The aim is to find, among 11 crystals of four elements, one with a band gap of 2.734 eV, within 0.100 eV. We calculate the band gap for one candidate at a time with HSE06 in the unnamed code. The structures used here come from an earlier relaxation with r2SCAN.

The mean atomic mass is already known for every candidate and is listed below.

| candidate | structure | mean atomic mass (u) |
|---|---|---|
| Ga3InTe2S4 | Cm | 70.7 |
| VMoGe3As | Cm | 73.3 |
| Al2Ga3InP6 | Cm | 47.0 |
| ZnCdC2N4 | P-3m1 | 32.2 |
| ZrHf3CN3 | Amm2 | 85.1 |
| Ge4SnTe2S3 | I4mm | 76.1 |
| TiTaVN3 | P-6 | 53.6 |
| ZnAu2SiS4 | I-42m | 77.0 |
| MgTi4InC2 | P-6m2 | 44.3 |
| SrTi2SnO6 | Amm2 | 39.8 |
| ScAl2InO6 | Cm | 31.0 |

Since earlier results for crystals of four elements show a higher mean atomic mass mostly going with a smaller band gap, the search follows that pattern when choosing candidates. We start with Al2Ga3InP6, which gives 1.250 eV. Since that is too low, we pick ScAl2InO6, whose mean atomic mass is lower at 31.0 u. Its result is 5.032 eV. Drawing a straight line through the last two points, the target should sit near a mean atomic mass of 40.7 u. SrTi2SnO6 is nearest among those left, with 39.8 u, and comes out at 2.794 eV. This crystal is the one we were after, and the search ends.